Search over biaxial strain in its plane for the wanted minimum direct gap of BN (single layer)

The question for BN (single layer) is at which biaxial strain in its plane its minimum direct gap reaches 4.56 eV, within 0.01 eV. We are answering it with PBEsol calculations in VASP. The available settings are -1, 0, +1 and +2 %, and nothing in between can be run.

First up is the run at -1 %, which gives 4.71 eV. A value that is too high from the very end of the range narrows things down to one side. Our next run therefore used 0 %, and it returned 4.63 eV. Drawing a straight line through the last two results puts the target near +0.9 %. We ran the closest available setting, +1 %, and got 4.56 eV. We are now within the tolerance of the target, so no further runs are needed. In total the search took three runs.